Finding the thickness of a film with (100) faces at which Al2PN (P-4m2) reaches a target surface energy

Target: a surface energy of 0.95 J/m² ± 0.01 J/m² for Al2PN (P-4m2). Runs with r2SCAN in VASP 6.6.1 vary the thickness of a film with (100) faces until the target is met. Runs are possible only at 5.3, 8.9, 12.4 and 16 Å.

The first run, at 5.3 Å, gives 1.33 J/m². The opening run takes an extreme setting. Its value comes out too high, so only the settings on one side stay in play. Next is 8.9 Å, which gives 1.06 J/m². The result moves closer but still misses the target. A run further on, at 12.4 Å, gives 0.98 J/m². The last step went the right way but not far enough, so the next run goes on to 16 Å. It gives 0.95 J/m². The result is close enough to the target of 0.95 J/m². The search stops here.